To find a crystal with a bulk modulus of 72 GPa (tolerance 2 GPa) among 11 crystals of space group C2, we calculated candidates individually with PBE+D3(BJ) in VASP. Below, the candidates are listed together with their volume per atom, taken from earlier calculations.

| candidate | volume per atom (Å³) |
|---|---|
| TeSe5 | 25.629 |
| Si3GeC2O4 | 11.088 |
| Se5S | 24.209 |
| BiSbBr6 | 34.739 |
| SiGe3C2O4 | 11.801 |
| AlPTe2S2 | 28.454 |
| Te2S | 27.578 |
| AlGaCl6 | 22.817 |
| SeS2 | 23.710 |
| Hg3SeS2 | 24.529 |
| TeSe11 | 24.989 |

Earlier results for crystals of space group C2 show that those with a larger volume per atom mostly have a lower bulk modulus, and this trend guided the choice of candidates. With SiGe3C2O4 as the first candidate, the bulk modulus is 68 GPa. Next, Si3GeC2O4 was chosen for its smaller volume per atom of 11.088 Å³, since the previous value was too low. It yields 73 GPa. Accordingly, this is the crystal being sought, found after two runs.